The search covers 14 crystals of two elements. The target is a band gap of 1.7 eV with a tolerance of 0.3 eV, and each candidate is calculated singly with mBJ in VASP. The crystal structures were relaxed beforehand with PBEsol. The mean atomic mass is already known for every candidate. The table below lists it.

\begin{tabular}{lrr}
\hline
candidate & structure & mean atomic mass (u) \\
\hline
GaN & rock salt & 41.9 \\
BP & wurtzite & 20.9 \\
SiO2 & Fd-3m & 20.0 \\
CO2 & P6\_222 & 14.7 \\
Ga2O3 & R-3c & 37.5 \\
ZrO2 & Pca2\_1 & 41.1 \\
K2Se & antifluorite & 52.4 \\
Pb2O3 & P2\_1/c & 92.5 \\
SiGe & zinc blende & 50.4 \\
GaSb & wurtzite & 95.7 \\
AlAs & zinc blende & 51.0 \\
K2S & antifluorite & 36.8 \\
NaI & rock salt & 74.9 \\
MgSe & rock salt & 51.6 \\
\hline
\end{tabular}

In crystals of two elements, the band gap and the mean atomic mass have mostly varied in opposite directions in earlier results. The search relies on this tendency when choosing candidates.

The calculation begins with NaI and yields 5.7 eV.

Since the result is too high, a candidate with a higher mean atomic mass is chosen. GaSb has a mean atomic mass of 95.7 u and gives 0.7 eV.

Drawing a straight line through the two latest results gives a mean atomic mass of roughly 91.5 u. Among those left, Pb2O3 lies nearest, at 92.5 u. It yields 1.6 eV.

With this result the sought crystal is found. The search is complete.